Search among crystals that contain cadmium for a set mean nearest-neighbour distance

Among 10 crystals that contain cadmium, one with a mean nearest-neighbour distance of 2.3330 Å (tolerance 0.0200 Å) is sought. The mean nearest-neighbour distance is calculated candidate by candidate using rSCAN in GPAW. Each candidate's mean atomic mass is available beforehand and is given in the table.

```
candidate       structure  mean atomic mass (u)
CdHgS2              P-4m2                    94
CdHgS2               P3m1                    94
HgCdTe2             P-4m2                   142
CdTe            rock salt                   120
CdF2             fluorite                    50
MgZn2Cd3Te6          P3m1                   105
Cd2Pt        antifluorite                   140
CdPbTe2              P3m1                   144
CdZnS2               P3m1                    60
MgCdNF               P3m1                    42
```

Earlier results for crystals that contain cadmium show that those with a higher mean atomic mass mostly have a larger mean nearest-neighbour distance, which guides the choice of candidate. CdHgS2 (P3m1) is tried first and gives 2.5507 Å. The result exceeds the target, so a crystal with a lower mean atomic mass is needed. CdZnS2, with 60 u, gives 2.3821 Å. A straight line through the last two results puts the target at a mean atomic mass of about 50 u. Of the candidates left, CdF2 comes nearest (50 u), and it gives 2.3277 Å. With this result the crystal sought has been found, and the search ends.